Finding the biaxial strain in the (001) plane that gives Si3Ge2SnN8 (Pm) a target strain normal to the plane

Calculations with PBEsol in VASP are used to find out at which biaxial strain in the (001) plane the strain normal to the plane of Si3Ge2SnN8 (Pm) equals −0.84 %, to within 0.20 %. Only the settings -2.4, -1.2, +1.2 and +2.4 % can be computed.

Starting at −1.2 %, the calculation returns 0.81 %. The next setting follows from the fact that a crystal that is stretched in a plane usually gets thinner across it. Since the value so far is too high, the run is made at +1.2 %, and the result is −0.84 %. With this result inside the tolerance, the workflow stops, having used two runs in total.